# Tuning the density of NaFeSn2O6 (C2/c) by biaxial strain in the (001) plane

We look for the biaxial strain in the (001) plane that brings the density of NaFeSn2O6 (C2/c) to 5.00 g/cm³, to within 0.01 g/cm³, with PBEsol calculations run in VASP 6.6.1. No setting other than -1.6, -0.8, 0, +0.8 and +1.6 % can be run.

The first run, at 0 %, gives 4.92 g/cm³. The value so far is too low. Since stretching a crystal usually lowers its density, the next setting is -0.8 %, which gives 4.96 g/cm³. A linear estimate based on the last two runs gives about -1.60 %. The closest setting available is -1.6 %, with 5.00 g/cm³. That meets the target 5.00 g/cm³ within the tolerance. Search complete after three runs.

For reference, the following table collects the runs described above in the order in which they were made.

```
strain (%)  density (g/cm³)
0                      4.92
-0.8                   4.96
-1.6                   5.00
```